The question addressed here is which of 14 crystals that contain lead reaches a volume per atom of 16.421 Å³, allowing a deviation of 0.900 Å³. Candidates were calculated singly with PBEsol in Quantum ESPRESSO 7.5.

The known mean atomic masses of the candidates are as follows.

```
candidate   structure  mean atomic mass (u)
NaPb             R-3m                   115
Li4PbN2      I4_1/amd                    38
CuPbTe2        P4/mmm                   131
V2PbO6           Pnma                    45
Ge2PbTe2Se       P3m1                   114
PbI2           rutile                   154
SrPbTe2        P4/mmm                   138
SnPbO3         I4/mcm                    75
Zr2SnPb3O9       P4mm                    71
HfTi2Pb3O9       Cmmm                    69
CdPbSe2        P6_3mc                   119
Y2InPdPb4      P4/mmm                   153
TaPbSe2         P-6m2                   137
GeSn2Pb3         Imm2                   155
```

Within crystals that contain lead, the mean atomic mass and the volume per atom have mostly risen together in earlier results, those with a higher mean atomic mass having a larger volume per atom. The next candidate is chosen accordingly.

The value obtained for HfTi2Pb3O9, the starting candidate, is 12.664 Å³.

The next candidate is SnPbO3, selected for its higher mean atomic mass of 75 u, since the previous value was too low. Its result is 13.443 Å³.

As the result falls short of the target, the search moves to a higher mean atomic mass. The next candidate, NaPb (115 u), yields 28.384 Å³.

To lower the result, a candidate with a lower mean atomic mass is needed. Ge2PbTe2Se, at 114 u, gives 26.888 Å³.

The search ends here without a match. Going by the results so far and the rule that guided the search, the wanted crystal should have a mean atomic mass between 75 u and 114 u, but none of the untried candidates falls in that range. The closest result was that of SnPbO3, at 13.443 Å³.